**Protocol: selecting one of the crystals of space group R-3 by its longitudinal speed of sound**

Using SevenNet with SevenNet-0, I determine which of 9 crystals of space group R-3 has a longitudinal speed of sound of 6.383 km/s, to within 0.100 km/s, by calculating one candidate after another. The table below lists the mean nearest-neighbour distance of each candidate, taken from earlier calculations.

```
candidate  mean nearest-neighbour distance (Å)
Ga2O3                                     1.94
CaHgC2O6                                  1.52
TaPb2BiO6                                 2.17
In2O3                                     2.15
SnPb6Te7                                  3.25
Li2TaSbO6                                 2.00
Li2TaNbO6                                 2.01
Sr2TaBiO6                                 2.15
Al2O3                                     1.86
```

Among crystals of space group R-3, a larger mean nearest-neighbour distance has mostly gone with a lower longitudinal speed of sound in earlier results. I let this guide my choice.

Run 1: In2O3, with a longitudinal speed of sound of 5.297 km/s. The last value is too low. I continue with Al2O3, whose mean nearest-neighbour distance of 1.86 Å is smaller, and get 9.675 km/s. The last value is too high. I continue with Li2TaNbO6, whose mean nearest-neighbour distance of 2.01 Å is larger, and get 6.361 km/s. That matches the target of 6.383 km/s within the tolerance, and I stop after three runs.